**Biaxial strain in the (010) plane needed for a given volume per atom in Mg2TiO4 (Imma)**

Calculations with PBEsol, run in VASP, were used to find the biaxial strain in the (010) plane that brings the volume per atom of Mg2TiO4 (Imma) to 10.239 Å³, allowing a deviation of 0.050 Å³. Calculations for this entry are available only at -3, -1.5, 0, +1.5 and +3 %.

Starting at 0 %, the calculation gives 10.692 Å³.

So far the result is too high. It is known that stretching a crystal usually gives it more volume, so -1.5 % is the natural next step, and it gives 10.473 Å³.

By a linear estimate from the last two runs, the target should lie near -3.1 %. Using the closest available setting, -3 %, gives 10.265 Å³.

With this the result falls inside the tolerance, so no further runs are needed.